Search over biaxial strain in the (001) plane for a target mean nearest-neighbour distance of Hf3Ti3N4O6 (Cm)

Calculations with r2SCAN in VASP were used to find at which biaxial strain in the (001) plane the mean nearest-neighbour distance of Hf3Ti3N4O6 (Cm) came to 1.9915 Å, within 0.0020 Å. Runs were possible only at -1.2, 0, +1.2 and +2.4 %.

The search began at 0 %, which gave 1.9766 Å. At this point the result was too low. It is known that stretching a crystal usually moves its atoms apart, so the search moved to +2.4 %. This gave 2.0044 Å. A straight line through the last two runs reached the target at about +1.3 %. The nearest available setting was +1.2 %, which gave 1.9906 Å. The result matched the target of 1.9915 Å within the tolerance, and no further runs were made.